### Searching crystals that contain molybdenum for a chosen maximum zone-centre phonon frequency without LO shift

In this example, the question is which of 17 crystals that contain molybdenum has a maximum zone-centre phonon frequency without LO shift of 663.2 cm⁻¹, within 20.0 cm⁻¹. We calculate the maximum zone-centre phonon frequency without LO shift for one candidate at a time, using MACE-MPA-0 in MACE.

The table below collects the volume per atom for all candidates, known from earlier calculations.

| candidate | volume per atom (Å³) |
|---|---|
| TaCo4Mo (F-43m) | 12.4 |
| TaIr2MoSi2 (Pmn2_1) | 14.4 |
| Ti2Mo2CN (Cmmm) | 12.4 |
| Zr2NbMoC4 (C2/m) | 11.9 |
| HfTiMoC (P6_3mc) | 14.9 |
| TiMoC (R3m) | 12.5 |
| WMoSi4 (C2/m) | 13.5 |
| Nb5Mo3 (P4/mmm) | 17.2 |
| AgMo (Pmma) | 16.6 |
| NbMo (P2/m) | 16.9 |
| ZrMoSiN (R3m) | 14.4 |
| AgMo (P2_1/m) | 16.9 |
| MnMoB2 (I4_1md) | 9.4 |
| NiCuPtMo9 (P4mm) | 14.9 |
| Ta2Co9Mo (R3m) | 12.0 |
| NbW2MoC4 (Pmm2) | 10.6 |
| IrMoO5 (Amm2) | 13.6 |

For crystals that contain molybdenum, earlier results show a common pattern: when the volume per atom is larger, the maximum zone-centre phonon frequency without LO shift is mostly lower. Let's use that to pick candidates.

The first candidate is Ti2Mo2CN, and its maximum zone-centre phonon frequency without LO shift comes out as 585.4 cm⁻¹. Because the result is too low, we choose Zr2NbMoC4, whose volume per atom of 11.9 Å³ is smaller. Its result is 659.3 cm⁻¹. Here we have found the crystal we wanted, after two runs.